# Determination of the strain along [111] under uniaxial stress at which Y3Ni6Si2 (Im-3m) reaches a specified density

The aim is to determine the strain along [111] under uniaxial stress for which Y3Ni6Si2 (Im-3m) attains a density of 6.52 g/cm³, within a tolerance of 0.01 g/cm³. The calculations are carried out in Quantum ESPRESSO 7.5 with PBE. Calculations are available only at the following settings: -1.2, 0, +1.2 and +2.4 %.

At −1.2 %, the initial calculation yields 6.65 g/cm³. So far the result is too high. It is known that stretching a crystal usually lowers its density. The search therefore moves to 0 %, which yields 6.60 g/cm³.

Linear estimation from the two latest results suggests a setting of about +1.9 %. The nearest one available, +2.4 %, returns 6.52 g/cm³. The result is within the tolerance, so no further run is needed. In total, three runs were made.